# Which of the crystals that contain selenium came closest to the wanted effective electron mass

Which of 12 crystals that contain selenium had an effective electron mass of 0.61 mₑ, within 0.02 mₑ? To find out, we calculated the effective electron mass of one candidate at a time, using rev-vdW-DF2 in VASP. Before starting, we collected the minimum direct gap of every candidate from earlier calculations, as shown in the following table.

| candidate | minimum direct gap (eV) |
|---|---|
| Ge4SeS3 (Pm) | 1.2 |
| Pb2Bi2Se5 (P-3m1) | 0.3 |
| Mg2In2Te2Se3 (P-3m1) | 1.1 |
| GePSe3 (C2/m) | 0.8 |
| Ge5Sn3TeSe7 (Pm) | 0.6 |
| ScSb3Te2Se4 (Cm) | 0.8 |
| Hf4SeS7 (P3m1) | 1.3 |
| ZrSn3Se5S3 (P3m1) | 0.8 |
| CdPbSeS (R3m) | 1.2 |
| Ga2SeS (P-6m2) | 1.0 |
| Pb2SeS (P4/nmm) | 0.3 |
| WMo3Se4S4 (Pm) | 1.1 |

We used a trend seen in earlier results for crystals that contain selenium: those with a larger minimum direct gap mostly had a larger effective electron mass. This guided which candidate we picked.

Our first calculation was for GePSe3, which gave 0.20 mₑ. Since the value was too low, the next candidate needed a larger minimum direct gap. We took Hf4SeS7 (1.3 eV), which gave 0.60 mₑ. This crystal met the target of 0.61 mₑ within the tolerance, so we stopped.